## Finding the biaxial strain in its plane at which Bi2S3 (single layer) reaches a target band gap

Which biaxial strain in its plane gives Bi2S3 (single layer) a band gap of 1.571 eV? We accept results within 0.020 eV. The calculations use VASP 6.6.1 with r2SCAN. Only a fixed set of settings can be used. These are -2, -1, 0, +1 and +2 %.

The first setting is 0 %. It gives 1.408 eV. The result is too low, and one run cannot tell us which way to move. At +2 % we get 1.215 eV. Fit a straight line to the last two points. It predicts the target at about -1.7 %. So we try -2 %, which gives 1.615 eV. Since the target falls between the results at -2 % and 0 %, we go to -1 %. There we obtain 1.512 eV. There is no setting between -2 % and -1 %. The target, 1.571 eV, falls between their results, but neither is close enough. The best we can do is -2 %, which gives 1.615 eV. If the value changed linearly between the two, it would reach the target at about -1.6 %.